Here the task is to find which biaxial strain in the (11-20) plane gives Hf3Mo3Sn2 (R32) a strain normal to the plane of 1.997 %, within 0.300 %, and r2SCAN calculations in VASP 6.6.1 do the work. Keep in mind, though, that runs are possible at -2.4, -1.2, +1.2 and +2.4 % and nowhere in between.

The first run is at -1.2 %, and it comes out at 1.298 %. What we have so far is too low. Physics helps here: a crystal that is stretched in a plane usually gets thinner across it. Following that, the next setting is -2.4 %, and it gives 2.561 %. No available setting reaches the target. Between -2.4 % and -1.2 %, which are neighbours, the results straddle 1.997 % without either landing within the tolerance. The closer result belongs to -2.4 %, at 2.561 %, and if we draw a straight line between the two points, the target falls at about -1.9 %.